A minimum direct gap of 5.51 eV, within 0.10 eV, is sought among 13 crystals of space group I-42d. Candidates are calculated one after another with PBE in CP2K. Earlier calculations give the formation energy of each candidate. The table below lists them.

| candidate | formation energy (eV/atom) |
|---|---|
| SnO2 | -1.116 |
| AlCuS2 | -0.867 |
| GaAgSe2 | -0.464 |
| MgSnAs2 | -0.282 |
| LiBS2 | -0.829 |
| RbPH2O4 | -1.808 |
| AgBS2 | -0.257 |
| MgSiAs2 | -0.292 |
| MnCdSe2 | -0.627 |
| ZrSi2N4 | -1.150 |
| SiSnC2 | 0.343 |
| GeSn2N4 | 0.323 |
| MnCdS2 | -0.739 |

Earlier results for crystals of space group I-42d show that those with a higher formation energy mostly have a smaller minimum direct gap. This trend guided the choice of candidates.

The first candidate is SiSnC2. Its minimum direct gap is 1.44 eV.

The result is below the target. So the next candidate has a lower formation energy: ZrSi2N4, at -1.150 eV/atom. It gives 3.23 eV.

This is too low. A crystal with a lower formation energy is next. This is RbPH2O4, with a formation energy of -1.808 eV/atom. It gives 5.44 eV.

The crystal meets the condition. The search took three runs.